To find the shear strain between [110] and [001] for which the mean nearest-neighbour distance of GaAlN2 (P-4m2) is 1.917 Å (within 0.001 Å), I ran a series of SevenNet-0 calculations in SevenNet 0.13.0. Only 0, +1.5, +3 and +4.5 % can be used as settings.

At 0 %, the first calculation yields 1.922 Å. First run: an extreme setting, and the value is too high. There is nothing further out in that direction, so the search moves the other way. +3 % gives 1.913 Å. Drawing a straight line through the two most recent results puts the target at roughly +1.7 %. The nearest setting I can use is +1.5 %. It gives 1.917 Å. The value is within the tolerance, so the search was complete after three runs.